The aim here is to find at which thickness of a film with (11-20) faces the band gap of ZnTe (P6_422) comes to 1.0 eV, within 0.1 eV. I answer this with PBEsol calculations in the unnamed code. Calculations can be carried out only at the following settings: 5, 7.1, 9.2 and 11.4 Å.

The initial calculation at 11.4 Å resulted in 0.4 eV. My first run, at an end of the range of settings, fell short of the target. With every remaining setting on one side of it, I continued with 7.1 Å and obtained 0.6 eV. The result approached the target but did not reach it. Going on to 5 Å gave 1.0 eV. The result agrees with the target within the tolerance, and the search was complete after three runs.